Search for a target volume per atom among crystals that contain bromine

Among 16 crystals that contain bromine, a crystal with a volume per atom within 0.9 Å³ of 19.3 Å³ is sought. Each candidate is calculated in turn with LAK, using VASP.

The mean atomic mass of each candidate is already known and is listed below.

| candidate | mean atomic mass (u) |
|---|---|
| TlHgBr3 (cubic perovskite) | 128.94 |
| Li2IBr (P4/mmm) | 55.17 |
| K2SnBr6 (P4/mnc) | 75.15 |
| CaBr2 (fluorite) | 66.63 |
| CsSrBr3 (Pnma) | 92.05 |
| Li4Br3Cl (Pm-3m) | 37.87 |
| K2PtBr4 (P4/mmm) | 84.70 |
| CsSnBr3 (cubic perovskite) | 98.27 |
| Li4BrN (R-3m) | 20.28 |
| In3BrCl2 (P-6m2) | 82.54 |
| Sr2TiBr2N2 (I4/mmm) | 58.70 |
| Sr2CaAsBr3 (P4/mmm) | 75.71 |
| Cs4CaPb3Br12 (Im-3m) | 107.61 |
| CsRbPb2Br6 (P4/mmm) | 111.22 |
| CsCdBrCl2 (P4/mmm) | 79.22 |
| CsBr (rock salt) | 106.41 |

Since earlier results for crystals that contain bromine mostly pair a higher mean atomic mass with a larger volume per atom, the candidates are chosen accordingly.

For the first candidate, CsBr, the volume per atom comes out as 48.2 Å³. The value is too high, so we turn to Li4Br3Cl, whose mean atomic mass is lower at 37.87 u. Its result is 19.9 Å³. This crystal satisfies the tolerance and is the one looked for, and the search concludes after two runs.